## Matching a set density: survey of crystals that contain silver

The task is to find which of 9 crystals that contain silver has a density of 14.77 g/cm³, to within 0.20 g/cm³. The density is calculated for one candidate at a time with PBEsol in SIESTA.

The following table gives the known mean atomic mass for every candidate.

```
candidate,mean atomic mass (u)
ZnAgSb (half-Heusler),98.3
YAg2P2 (I4/mmm),73.3
Mg2GaAgS4 (Pmn2_1),44.3
SrAgP (P6_3/mmc),75.5
AgAu (R-3m),152.4
Ga2CuAgSe4 (I-4),78.3
TiAgS2 (R3m),55.0
AlAg6Sb (Pmm2),99.5
In2Ni4CuAg (Pm),79.5
```

Among crystals that contain silver, a higher mean atomic mass has generally gone with a higher density in earlier results, and the search is steered accordingly. We began with TiAgS2, which gives 5.38 g/cm³. This is below the target, so a crystal with a higher mean atomic mass was chosen next: AgAu, whose mean atomic mass is 152.4 u. It gives 14.88 g/cm³. The result lies within tolerance of the target of 14.77 g/cm³, so the search closes with this crystal.